## Selecting among crystals that contain zirconium by formation energy

Among 10 crystals that contain zirconium, the one with a formation energy of -2.63 eV/atom, within 0.07 eV/atom, was sought by calculating one candidate after another with r2SCAN in VASP. Earlier calculations give the mean nearest-neighbour distance of every candidate, and these values are collected in the following table.

| candidate | mean nearest-neighbour distance (Å) |
|---|---|
| ZrHfSiN3 (P3m1) | 2.0781 |
| ZrRuSi (P2_1/m) | 2.5448 |
| ZrHf2SnSe8 (I-42m) | 2.6172 |
| ZrHfRuN3 (P3m1) | 2.2002 |
| ZrTa2C3 (I4/mmm) | 2.2376 |
| ZrNb2CN2 (P3m1) | 2.2275 |
| Zr2Ta3NbN3 (Cm) | 2.1749 |
| ZrTiPb2O6 (P4/mmm) | 2.1488 |
| ZrHfSi2 (P4/mmm) | 2.6850 |
| ZrSiO4 (R-3m) | 1.9392 |

The choice of candidates was guided by a trend seen earlier for crystals that contain zirconium: where the mean nearest-neighbour distance is larger, the formation energy is mostly higher as well.

Starting with ZrNb2CN2, the calculation yields -1.23 eV/atom. To bring the value down, the search moves to a smaller mean nearest-neighbour distance and takes ZrSiO4 (1.9392 Å), which gives -2.65 eV/atom. This is the crystal the search was looking for, so no further candidates were examined.